**Finding a crystal with a target elastic constant C13 among crystals of space group P4/mmm that contain ruthenium**

I ask which of 10 crystals of space group P4/mmm that contain ruthenium has an elastic constant C13 of 141.7 GPa, within 3.0 GPa, and calculate the elastic constant C13 one candidate at a time with PBEsol in the unnamed code.

The formation energy of each candidate is known from earlier calculations and is listed in the table below.

| candidate | formation energy (eV/atom) |
|---|---|
| Ru2WMo | 0.06 |
| Cu2RuMo | 0.28 |
| TaNbRu2 | −0.26 |
| Al2CoRu | −0.62 |
| ZnNiRu2 | 0.20 |
| TiRuPb2O6 | −1.69 |
| TaCo2Ru | −0.23 |
| Ti2AlRu | −0.50 |
| NbAl2Ru3 | −0.59 |
| Al3Ni2Ru | −0.68 |

Among crystals of space group P4/mmm that contain ruthenium, a higher formation energy has mostly gone with a higher elastic constant C13 in earlier results, and I rely on this to choose among the candidates. I begin with NbAl2Ru3 and find an elastic constant C13 of 149.2 GPa. With the result above the target, I move to Al3Ni2Ru, whose formation energy of −0.68 eV/atom is lower. The calculation gives 124.9 GPa. The result falls short of the target. I therefore choose Al2CoRu, whose formation energy is higher at −0.62 eV/atom, and obtain 143.6 GPa. This crystal is the one sought, as its value is close enough to 141.7 GPa to meet the tolerance.